Calculations with optB88-vdW in VASP 6.6.1 are used to determine the biaxial strain in the (001) plane at which the c-axis product of resistivity and mean free path of TiC (rock salt) equals 25.12 ×10⁻¹⁶ Ω m², within a tolerance of 0.06 ×10⁻¹⁶ Ω m². Structural relaxation was carried out beforehand, with PBEsol. Calculations can be carried out only at the following settings: -1.6, -0.8, +0.8 and +1.6 %.

We begin at +0.8 % and obtain 24.93 ×10⁻¹⁶ Ω m².

The result falls short of the target. With only one run, the direction is not yet known, so +1.6 % is tried next, giving 25.09 ×10⁻¹⁶ Ω m². Since this is within the tolerance, the search is complete.